**Which of the crystals of space group P-4m2 has the wanted minimum optical phonon frequency**

We look for a crystal with a minimum optical phonon frequency of 55 cm⁻¹, allowing 7 cm⁻¹. There are 11 candidates, all crystals of space group P-4m2. The calculations use PBEsol in SIESTA, one candidate at a time.

Earlier calculations provide the mean nearest-neighbour distance. The table shows it for each candidate.

| candidate | mean nearest-neighbour distance (Å) |
|---|---|
| CaZnO2 | 2.067 |
| ZnCdSe2 | 2.525 |
| Si3Pb | 2.463 |
| Hg2TeSe | 2.737 |
| Al2PN | 2.068 |
| In2PN | 2.312 |
| Zn2TeSe | 2.529 |
| Si3Ge | 2.377 |
| Cd2TeSe | 2.699 |
| GaBP2 | 2.115 |
| Al2CS | 2.078 |

The rule for crystals of space group P-4m2 is simple. A larger mean nearest-neighbour distance mostly comes with a lower minimum optical phonon frequency. So mean nearest-neighbour distance guides the search.

Start with Hg2TeSe. The result is 14 cm⁻¹.

This is too low, so we need a smaller mean nearest-neighbour distance. Zn2TeSe has 2.529 Å. Its result is 53 cm⁻¹.

So this is the crystal we wanted. It meets 55 cm⁻¹.